## A target bulk modulus among crystals of space group P4/nmm

Using the unnamed code and r2SCAN, the bulk modulus of 11 crystals of space group P4/nmm is calculated one candidate at a time until a value of 140.93 GPa within 7.00 GPa is found. The table below lists the mean nearest-neighbour distance of each candidate, taken from earlier calculations.

| candidate | mean nearest-neighbour distance (Å) |
|---|---|
| ZrNiP2 | 2.4498 |
| ThPb2 | 3.2438 |
| TaPO5 | 1.6085 |
| VSiGe | 2.5730 |
| NaAgTe | 3.0122 |
| ZnFe2Co4Si | 2.4065 |
| Cr4AlGa | 2.4439 |
| ThNCl | 2.6356 |
| HfSiS | 2.5994 |
| LaRuC | 2.4162 |
| LiMgBi | 2.8919 |

A trend is known from earlier results for crystals of space group P4/nmm: a larger mean nearest-neighbour distance mostly goes with a lower bulk modulus. It is applied here to guide the choice.

For LiMgBi, the first candidate, a bulk modulus of 37.46 GPa is obtained.

With the result too low, ZnFe2Co4Si is calculated next, as its mean nearest-neighbour distance of 2.4065 Å is smaller. The value obtained is 208.41 GPa.

A straight-line estimate through the last two results gives a mean nearest-neighbour distance of about 2.5981 Å. The nearest remaining candidate, HfSiS at 2.5994 Å, yields 140.60 GPa.

This crystal is therefore the one sought, and the search ends after three runs.